## Setting the minimum direct gap of AlAs (wurtzite) by varying the thickness of a film with (10-10) faces

The aim of this part is to find the thickness of a film with (10-10) faces at which the minimum direct gap of AlAs (wurtzite) reaches 2.94 eV, to within 0.04 eV, using r2SCAN calculations in GPAW. Only the settings 3.5, 6.9, 10.4 and 13.9 Å were available for the runs.

The first run, at 13.9 Å, gives 2.07 eV. A value below the target was obtained in the first run, which used a setting at one end of the range. The search is therefore continued on the one remaining side, with 10.4 Å. The result is 2.10 eV. Since the last change moved the value the right way but not far enough, I went further to 6.9 Å, where the result is 2.21 eV. The previous step went the right way without getting far enough, and so the next run at 3.5 Å, further on, gives 2.93 eV. The run at 3.5 Å gives 2.93 eV, which meets the target of 2.94 eV, so the search ends after four runs.